For GaP (wurtzite), the thickness of a film with (10-10) faces is sought at which the ionisation energy equals 6.123 eV to within 0.006 eV. The calculations use PBE0@PBE in GPAW 26.7.0. Structural relaxation had been carried out earlier with PBE, not with the method of these calculations. Runs can be carried out at the following settings only: 6.7, 10.1, 13.5 and 16.8 Å.

Starting at 10.1 Å, the result is 6.043 eV.

Since the result lies below the target and the direction is not yet known, a second run is made at 13.5 Å, giving 6.012 eV.

Going the other way, to 6.7 Å, gives 6.125 eV.

The result lies within the tolerance of the target value, so the search is complete after three runs.